Which biaxial strain in the (010) plane gives SiGe (Pmma) a maximum zone-centre phonon frequency without LO shift of 503.4 cm⁻¹, within 2.0 cm⁻¹? Calculations with PBEsol in GPAW will tell us. Here the choice is fixed in advance: a run is possible at -3, -2, -1 and 0 % and at no other setting.

Starting with 0 %, the result is 479.7 cm⁻¹. Look at where we started: an end of the range, and the value was already too low. Only one direction is left, so we go to -1 %, which gives 492.0 cm⁻¹. Drawing a straight line through these two points, the target falls at roughly -1.9 %. We go to -2 %, the closest setting we can use, and get 502.7 cm⁻¹. That is within the tolerance, so we stop.